Which of the films that contain nickel has the target density of states near the Fermi level?

This search covers 11 films that contain nickel. The goal is a density of states near the Fermi level of 0.65 states/eV per atom within 0.01 states/eV per atom, and we calculate candidates one at a time using r2SCAN in the unnamed plane-wave code. For each candidate, the mean nearest-neighbour distance from earlier calculations is as follows.

```
candidate         crystal structure                     film  mean nearest-neighbour distance (Å)
NiPtSiGe(010)                P2_1/m                    5.3 Å                               2.3006
CoNi3Si4(001)                     –  11 Å, Co at the surface                               2.2465
NiIrSi2(010)                 Pmc2_1                   17.9 Å                               2.3134
Ni3Sn3Bi(010)                    Cm                    4.1 Å                               2.5312
NiRuGe2(001)                   P2_1                   14.2 Å                               2.3877
Al2Ni3Pt(110)                     –  12 Å, Pt at the surface                               2.4297
FeNi(001)                      Pmma                    8.6 Å                               2.4313
InNiPdSb(100)                Pmn2_1                    3.6 Å                               2.4796
Al2GaNi3Cu3(110)                  –  12 Å, Ga at the surface                               2.4256
NiGe(100)                         –   8 Å, Ge at the surface                               2.3449
AlNi(11-20)                    R-3m                    6.8 Å                               2.4317
```

Earlier results for films that contain nickel show that those with a larger mean nearest-neighbour distance mostly have a higher density of states near the Fermi level, which helps choose where to look next.

To start, we calculate NiPtSiGe(010) and get 0.54 states/eV per atom. That is too low, so a crystal with a larger mean nearest-neighbour distance is next: NiRuGe2(001), whose mean nearest-neighbour distance is 2.3877 Å. It gives 0.49 states/eV per atom. The result for NiRuGe2(001) moved away from the target, against the rule of thumb, so the mean nearest-neighbour distance is clearly not all that counts. We carry on with the search. The next candidate is InNiPdSb(100), selected for its larger mean nearest-neighbour distance of 2.4796 Å, since the previous value was too low. Its result is 0.64 states/eV per atom. So this is the one, and no further candidates need checking.